### Screening films that contain sodium by ionisation energy

The search covers 12 films that contain sodium and seeks an ionisation energy of 4.795 eV, within 0.090 eV, using PBEsol in GPAW 26.7.0 for one candidate after another. Earlier calculations give the band gap of each candidate, as the following table lists.

| candidate | crystal structure | film | band gap (eV) |
|---|---|---|---|
| NaZnP(100) | P4/nmm | 8.0 Å | 0.70 |
| NaSb(001) | P2_1/c | 11.0 Å | 0.82 |
| Na2HCl(11-20) | R-3m | 3.7 Å | 3.50 |
| NaGaTe2(101) | I4/mcm | 13.0 Å | 0.83 |
| Na4H2ClF(11-20) | – | 7 Å, F at the surface | 2.92 |
| Na4SnS4(001) | P-42_1c | 3.5 Å | 2.23 |
| NaSbTe2(11-20) | R-3m | 8.7 Å | 0.86 |
| Na2Zn2S3(010) | P2_1/c | 7.1 Å | 2.40 |
| Na4HgP2(11-20) | R-3m | 12.4 Å | 0.63 |
| BaNa2S2(11-20) | P-3m1 | 9.1 Å | 2.47 |
| NaClO4(001) | Cmcm | 10.7 Å | 5.63 |
| NaSnN(11-20) | P6_3mc | 8.3 Å | 0.61 |

Among films that contain sodium, a larger band gap mostly goes with a higher ionisation energy, according to earlier results. The search uses this to choose candidates.

1. The first result, for Na4H2ClF(11-20), is 3.970 eV.
2. The result falls short of the target. The search moves to a larger band gap and takes Na2HCl(11-20) (3.50 eV), which gives 4.829 eV.

The search ends here, after two runs, with this crystal as the answer.